For TiTeS (single layer), I look for the biaxial strain in its plane at which the mean nearest-neighbour distance comes to 2.529 Å, within 0.001 Å, using PBE in the unnamed plane-wave code. I can run the calculations at -2, -1, 0, +1 and +2 % and at no other settings.

At +1 %, the first run comes out at 2.547 Å. At this point the result is too high, and stretching a crystal usually moves its atoms apart. That points to -1 %, and the run there gives 2.534 Å. Going by a straight line through the last two points, the target lies at about -1.8 %. So I take -2 %, the nearest setting, which gives 2.529 Å. This lies within the tolerance, so I stop the search.